Task: among 11 crystals of space group Pm-3m, find one with a density of 6.802 g/cm³ (tolerance 0.300 g/cm³). Method: r2SCAN, in GPAW, one candidate per run.

The table gives the known mean atomic mass of each candidate.

```
candidate  mean atomic mass (u)
Ge3PbTe4                    117
TaNb3C4                      63
SiB6                         13
Ca3AsCl3                     43
Ba3SrS4                      78
Y3AlC                        61
Ge                           73
Ta3WC4                       97
LaGa6                        80
Y3TlP4                       74
In                          115
```

For crystals of space group Pm-3m, earlier results indicate that mean atomic mass and density mostly rise together: a higher mean atomic mass usually means a higher density. The next candidate is picked on this basis.

1. First, Y3AlC. Result: 4.361 g/cm³.
2. Too low. Next candidate, higher in mean atomic mass: Ba3SrS4 (78 u), with 4.061 g/cm³.
3. Against the rule of thumb, Ba3SrS4 moved the result away from the target. Mean atomic mass alone does not decide, and the search goes on. Since the last result is too low, the next candidate has a higher mean atomic mass: In, at 115 u, giving 6.825 g/cm³.

The result matches the target 6.802 g/cm³, so this is the crystal looked for. The search stops after three runs.